## Adjusting the biaxial strain in the (10-10) plane to set the maximum atomic spin moment of NbCrSe2 (P-6m2)

The aim here is to find the biaxial strain in the (10-10) plane at which NbCrSe2 (P-6m2) has a maximum atomic spin moment of 3.431 μB, to within 0.004 μB, using PBEsol in GPAW. The calculations are limited to a fixed set of settings, namely -2, -1, 0 and +1 %.

The search begins at -1 %, with a result of 3.400 μB.

That falls short of the target, but with one point we cannot say which way to move. A run at 0 % gives 3.429 μB.

This meets the tolerance, and the search ends here, having taken two runs in total.